The aim is to find the biaxial strain in the (001) plane at which Ba3In2O6 (I4/mmm) has a minimum direct gap of 3.82 eV, to within 0.02 eV. The runs use SCAN0 in VASP 6.6.1. Relaxation of the structures was done separately, with r2SCAN. The choice is limited to -2.4, -1.6, -0.8 and 0 %. Settings in between can't be run.

At -1.6 %, the result is 3.95 eV.

That is too high. One run alone does not tell which way to go, so the next is at -0.8 %. It gives 3.83 eV.

This meets the target, and we stop.